The pressure that brings the lattice parameter c of BaCaTi2O6 (P4/mmm) to 7.8482 Å ± 0.0080 Å is sought, using MACE-MPA-0 in MACE. The available settings are limited to 0, 4, 8 and 12 GPa. No other values can be run.

A first calculation at 0 GPa yields 7.9078 Å. Pressure usually shortens the lattice parameters. As the value is too high, 8 GPa is the next setting to try. It gives 7.7998 Å.

From a straight line through the last two points, the target lies near 4.4 GPa. At 4 GPa, the nearest setting, the result is 7.8514 Å. This is close enough to 7.8482 Å. The search is complete.

The following table summarizes each run in the sequence in which it was carried out.

```
pressure (GPa)	c (Å)
0	7.9078
8	7.7998
4	7.8514
```